Finding the biaxial strain in its plane that gives SnO (single layer) a chosen ionisation energy

For SnO (single layer), we look for the biaxial strain in its plane that gives an ionisation energy of 5.16 eV, to within 0.01 eV. Each run is a WC calculation in GPAW. Before these calculations, the structures were relaxed with a different method, r2SCAN. Only the settings -1.2, 0, +1.2 and +2.4 % are open to calculation, and no values in between can be tried.

The first run, at +1.2 %, gives 5.25 eV.

Too high, then. One point says nothing about direction, so we add a run at +2.4 % and obtain 5.16 eV. This result lies within the tolerance, which completes the search.